## Maximum zone-centre phonon frequency without LO shift across crystals of space group Cm: search for a target value

The task was to identify, among 11 crystals of space group Cm, a crystal with a maximum zone-centre phonon frequency without LO shift of 526.03 cm⁻¹ ± 20.00 cm⁻¹. I calculated candidates one by one using SevenNet-l3i5 in SevenNet. Below, each candidate is shown with its mean atomic mass, known in advance.

```
candidate   mean atomic mass (u)
Zn2HgO3                       63
Si7Ge3                        41
NaLiY2Te4                     90
Si5Ge3Sn4                     69
MgCuO2                        30
Al7SbAs2P4                    42
Bi3Sb5                       154
WMoSi2Ge2                     80
Al3Ga2CuO8                    29
Rb6ScAlO6                     49
Al2GaSb2As                    74
```

For crystals of space group Cm, earlier results show that a higher mean atomic mass mostly goes with a lower maximum zone-centre phonon frequency without LO shift, and I choose the next candidate on that basis. I began with NaLiY2Te4, whose maximum zone-centre phonon frequency without LO shift I calculated as 228.57 cm⁻¹. To bring the value up, I picked MgCuO2, with a lower mean atomic mass (30 u), and got 536.46 cm⁻¹. This is the crystal the search was meant to find, and no further candidates need checking.